Can one of 10 crystals that contain nitrogen reach a band gap of 0.278 eV? A match within 0.050 eV counts. We test candidates one after another with PBE, run in FLEUR. Before these calculations, the structures had been relaxed with PBEsol. For each candidate, the table shows its known mean atomic mass.

| candidate | mean atomic mass (u) |
|---|---|
| HfTiVN3 (P-3m1) | 53.22 |
| ScAlInN3 (Cm) | 38.13 |
| Y2ScAlN4 (P-42m) | 38.22 |
| Zr2TiN3 (P2_1/m) | 45.39 |
| Al2InN3 (P3m1) | 35.13 |
| Zr3TiN4 (I4/mmm) | 47.20 |
| AlIn2N3 (Imm2) | 49.77 |
| ZrVN2 (P4/mmm) | 42.55 |
| Sc2AlN3 (P-3m1) | 26.49 |
| YSc3InN5 (I4mm) | 40.86 |

For crystals that contain nitrogen, earlier results point one way. When the mean atomic mass is higher, the band gap is mostly smaller. That helps decide which candidate to try.

We start with Zr3TiN4. The result is 0.000 eV.

To bring the value up, we need a lower mean atomic mass. ZrVN2 has 42.55 u and gives 0.000 eV.

That falls short. Next is ScAlInN3, whose mean atomic mass is lower at 38.13 u. The calculation yields 1.710 eV.

A straight line through the last two results puts the target at a mean atomic mass of about 41.83 u. Of the crystals left, YSc3InN5 comes closest, at 40.86 u. It gives 0.175 eV.

Draw a straight line through the last two points. It reaches the target at a mean atomic mass of roughly 40.68 u. Y2ScAlN4, at 38.22 u, is the closest match left. It gives 0.922 eV.

The search has not found the crystal it was after. Its mean atomic mass should be between 38.22 u and 40.86 u, judging by the results so far and by the rule that steered the search. None of the candidates not yet tried lies there. The nearest result was for YSc3InN5, at 0.175 eV.